### Adjusting shear strain between [001] and [110] to reach a given band gap in BAs (zinc blende)

This search finds the shear strain between [001] and [110] for which BAs (zinc blende) reaches a band gap of 0.882 eV, with a tolerance of 0.010 eV. Runs use PBEsol in VASP. Permitted settings for the runs are 0, +1.12, +2.25 and +3.38 %. Intermediate values are not available.

The search begins at 0 %, with a result of 1.076 eV. The first run already used a setting at the end of the range, and its value came out too high. That leaves only the settings on one side of it, so the next run uses +1.12 %. It gives 1.024 eV. A straight-line estimate gives about +4.2 %. The nearest setting, +3.38 %, yields 0.881 eV. That meets the target within the tolerance. The search stops here after three runs.